Which of the 8 potassium vacancies reaches a defect formation energy of 1.697 eV, within 0.200 eV? To answer this, PBEsol calculations in GPAW 26.7.0 are run for one candidate at a time.

Each candidate's outward shift of the neighbours, known from earlier calculations, appears in the following table.

\begin{tabular}{lrrr}
\hline
candidate & crystal structure & defect & mean outward shift of neighbours (Å) \\
\hline
K2AlF5 & P4/mmm & K vacancy, cell of 31 atoms & 0.09 \\
K2GeF6 & P-3m1 & K vacancy, cell of 26 atoms & 0.05 \\
KSnP & P6\_3mc & K vacancy, cell of 23 atoms & 0.02 \\
K2PtF6 & P-3m1 & K vacancy, cell of 26 atoms & 0.06 \\
K2NiF4 & I4/mmm & K vacancy, cell of 27 atoms & 0.09 \\
K3ZnH5 & I4/mcm & K vacancy (10-fold site), cell of 35 atoms & 0.15 \\
K4ZnAs2 & R-3m & K vacancy (10-fold site), cell of 27 atoms & -0.11 \\
KZn4As3 & P4/mmm & K vacancy, cell of 31 atoms & -0.01 \\
\hline
\end{tabular}

Earlier results for potassium vacancies show that those with a larger outward shift of the neighbours mostly have a higher defect formation energy, and this guides the choice.

A first calculation, for the K vacancy in K2AlF5, yields a defect formation energy of 6.581 eV.

Too high. Next comes the K vacancy in KZn4As3, whose outward shift of the neighbours is smaller, at −0.01 Å, and its result is 1.901 eV.

The value lies above the target, so the search turns to a smaller outward shift of the neighbours and takes the K vacancy in K4ZnAs2, at −0.11 Å. This gives 1.776 eV.

That value lies close enough to 1.697 eV, and this crystal ends the search after three runs.